### Search among crystals that contain aluminium for a target minimum direct gap

This entry searches 13 crystals that contain aluminium for one with a minimum direct gap of 2.151 eV, within 0.100 eV. Candidates are calculated one by one with PBE in SIESTA. Structures were relaxed with PBEsol before these calculations.

Known mean atomic mass for each candidate:

| candidate | structure | mean atomic mass (u) |
|---|---|---|
| Al2InAs2P | P3m1 | 58.27 |
| AlInCdO4 | R3m | 45.46 |
| Al7AsP6 | Cm | 32.12 |
| YAlGaN3 | C2/m | 37.94 |
| Al6SeC3S2 | P31m | 28.42 |
| Al2SbP | R3m | 51.67 |
| ScAl2InO6 | R3 | 30.97 |
| AlBiO3 | R32 | 56.79 |
| AlIn2Cu3O6 | C2/m | 45.27 |
| Y2Al3N5 | R-3m | 32.88 |
| YAl4Ga3N8 | Pm | 32.38 |
| ScAlO3 | R3 | 23.99 |
| LaYAl2O6 | R32 | 37.78 |

For crystals that contain aluminium, earlier results indicate that the minimum direct gap is mostly smaller where the mean atomic mass is higher. The search uses this to decide which candidate to try.

Run 1 is YAl4Ga3N8. Its minimum direct gap comes out as 2.701 eV. Too high. Next is a crystal with a higher mean atomic mass, LaYAl2O6 at 37.78 u. Result: 4.628 eV. The rule of thumb fails for LaYAl2O6. Its result lies further from the target. Other things than the mean atomic mass matter too. Search continues. We are above the target, so we look for a higher mean atomic mass. The choice falls on Al2InAs2P, with 58.27 u, which gives 1.034 eV. The last two results, joined by a straight line, point to a mean atomic mass of about 51.90 u. Al2SbP, at 51.67 u, is the closest left. It gives 0.523 eV. The result for Al2SbP moved away from the target, against the rule of thumb. So the mean atomic mass is not all that counts. The search goes on. To bring the value up, I chose YAlGaN3, whose mean atomic mass is lower at 37.94 u. Its result was 2.205 eV. That matches 2.151 eV. Search done after five runs.